On the dependence of the volume per atom of ZnO (zinc blende) on pressure

For ZnO (zinc blende), we seek the pressure that brings the volume per atom to 11.91 Å³, allowing a deviation of 0.08 Å³. The values come from UPET 0.3.1 calculations with PET-OMat-S+D3(BJ). Calculations are available at 0, 5, 10 and 15 GPa and at no other settings.

At 0 GPa, the starting point, the result is 12.13 Å³. So far the result is too high. It is known that pressure lowers the volume per atom, and this points the search toward 5 GPa. The value there is 11.72 Å³. For the target of 11.91 Å³, the search ends without a match. The adjacent settings 0 GPa and 5 GPa fall on either side of it, neither within the tolerance. Closest is 5 GPa, at 11.72 Å³, and a straight line between the two results meets the target near 2.7 GPa.